Finding the biaxial strain in the (010) plane that gives AlGa2InP4 (Cm) a target mean nearest-neighbour distance

I searched for the biaxial strain in the (010) plane at which the mean nearest-neighbour distance of AlGa2InP4 (Cm) comes to 2.4367 Å, with a tolerance of 0.0020 Å, running GFN1-xTB in tblite 0.8.0. For this I'm restricted to runs at -2, -1, 0, +1 and +2 %.

At 0 % the first calculation gives 2.4203 Å. So far the value is too low. We know that stretching a crystal usually moves its atoms apart, so the next setting I tried was +2 %. It gave 2.4443 Å. From a linear estimate on the last two runs, the target should be at about +1.4 %. I went with +1 %, the nearest option, and it gives 2.4320 Å. So the search ends without a match. The neighbours +1 % and +2 % straddle 2.4367 Å, and neither is close enough. I would report +1 %, which gave 2.4320 Å, and note that a linear estimate places the target near +1.4 %.